Our task is to locate the pressure that brings the volume per atom of Nb (bcc) to 17.03 Å³, within 0.05 Å³, by means of PBE calculations in ABINIT 10.8.3. The admissible settings for a run are 0, 4, 8 and 12 GPa. No other values can be treated.

At 0 GPa, the initial run gives 18.13 Å³. We know from physics that pressure lowers the volume per atom. With the present value too high, the appropriate next setting is 8 GPa, and the calculation there gives 17.37 Å³.

Drawing a straight line through the two most recent points, we expect the target at roughly 11.6 GPa. The closest setting we can use is 12 GPa. It gives 17.04 Å³. This value is close enough to 17.03 Å³, and the search is complete after three runs.